A mean nearest-neighbour distance of 2.694 Å, to within 0.030 Å, is the aim of a search among 11 crystals of three elements. Candidates are calculated one at a time with LDA in CP2K. Each candidate is listed below with its mean atomic mass, known in advance.

```
candidate  structure  mean atomic mass (u)
GaInSb2         P3m1                 107.0
SnPb2C         P-4m2                 136.3
Zn3Te2Se        C2/m                  88.4
Al2PN         Pmn2_1                  24.7
YGaO3           R-3c                  41.3
Ga2PN           Amm2                  46.1
ZrCuSi2       P4/nmm                  52.7
Zn8SeS7         Fmm2                  51.7
Ti2AlN      P6_3/mmc                  34.2
ZrSnTe4          I-4                 120.1
TiMoS4         P-6m2                  45.3
```

Among crystals of three elements, a larger mean nearest-neighbour distance is mostly seen where the mean atomic mass is higher, according to earlier results. This guides the selection.

As the first candidate, TiMoS4 is calculated, and its mean nearest-neighbour distance comes out as 2.390 Å. This is too low, so a crystal with a higher mean atomic mass is taken next: Zn3Te2Se, with 88.4 u. It gives 2.657 Å. Linear estimation from the last two results gives a mean atomic mass of about 94.4 u. The nearest remaining candidate, GaInSb2 (107.0 u), is calculated and gives 2.690 Å. GaInSb2 meets the target with 2.690 Å, after three runs.